How the biaxial strain in the (001) plane controls the band gap of GeSnO2 (P4/nmm)

For GeSnO2 (P4/nmm), where does the band gap hit 1.004 eV, to within 0.010 eV, as we vary the biaxial strain in the (001) plane? We find out with rev-vdW-DF2 in VASP. Now, runs can be done at -0.8, 0, +0.8 and +1.6 %, but not at any other setting.

First we try 0 %. That gives 0.913 eV. That is too low, and from a single run we can't tell which way to move, so the second run goes at +1.6 %. It gives 1.091 eV.

From the last two runs, a straight line suggests about +0.82 %. So +0.8 % is next, being the nearest we have, and it comes out at 1.004 eV. That is close enough, and with three runs made the search is finished.